### Adjusting biaxial strain in the (001) plane to reach a target mean nearest-neighbour distance in Ca3PbF8 (Pm-3m)

The aim is to find the biaxial strain in the (001) plane at which the mean nearest-neighbour distance of Ca3PbF8 (Pm-3m) reaches 2.3754 Å, within 0.0010 Å, using PET-OMAD-S calculations in UPET 0.3.1. At present, the calculations can be carried out at -0.8, 0, +0.8 and +1.6 % only.

At 0 %, the first result is 2.3843 Å. So far the result is too high. It is known that stretching a crystal usually moves its atoms apart. Following this, the search moves to -0.8 % and obtains 2.3750 Å. Being within the tolerance, this result concludes the search.